# Which biaxial strain in the (100) plane brings Co6Pd (C2/m) to the set density

The question is at which biaxial strain in the (100) plane the density of Co6Pd (C2/m) comes to 10.15 g/cm³, within 0.01 g/cm³. It is settled by PBEsol calculations run in VASP. Runs are possible only at -3, -2, -1 and 0 %.

Starting at 0 %: 9.87 g/cm³. Stretching a crystal usually lowers its density. With the current value too low, that points to -1 %, which gives 9.96 g/cm³. A straight line through the last two runs reaches the target at about -3.1 %. The nearest available setting is -3 %, which gives 10.15 g/cm³. This is within the tolerance, so the search ends.